Finding the right strain along [100] under uniaxial stress for a chosen transverse strain in SiGe (Cm)

The question here is which strain along [100] under uniaxial stress brings the transverse strain of SiGe (Cm) to −0.50 %, within 0.06 %. We answer it with PET-OMat-S calculations in UPET 0.3.1. Results can be obtained for -3, -1.5, +1.5 and +3 % and nothing in between.

We start at −1.5 % and get 0.30 %.
With the current value too high, we can use a simple physical fact. A crystal that is stretched in one direction usually shrinks across it. Following this, the search moves to +3 % and obtains −0.51 %.
This meets the target of −0.50 % within the tolerance, so no further runs are needed. In all, the search took two runs.
Between the runs, an interpolation puts the exact value of −0.50 % at about +2.94 %.